## Determination of the pressure yielding a specified mean nearest-neighbour distance for As2Te2O (P4/nmm)

For As2Te2O (P4/nmm), the pressure that brings the mean nearest-neighbour distance to 2.4763 Å within 0.0020 Å was sought through calculations with PBE+D3(BJ) in VASP. Runs are restricted to the settings 0, 2, 4 and 6 GPa.

The calculation at 0 GPa, the first of the series, gave 2.4897 Å. The result up to this point was too high. This, together with the fact that pressure usually brings the atoms closer together, led to 4 GPa being calculated next, and 2.4619 Å was obtained. A straight line through the last two runs reaches the target at about 1.9 GPa. The nearest available setting, 2 GPa, gave 2.4750 Å. With this, the target was reached to within the tolerance after three runs in total.

A complete list of the runs, arranged in order of execution, is given in the following table.

| pressure (GPa) | mean nearest-neighbour distance (Å) |
|---|---|
| 0 | 2.4897 |
| 4 | 2.4619 |
| 2 | 2.4750 |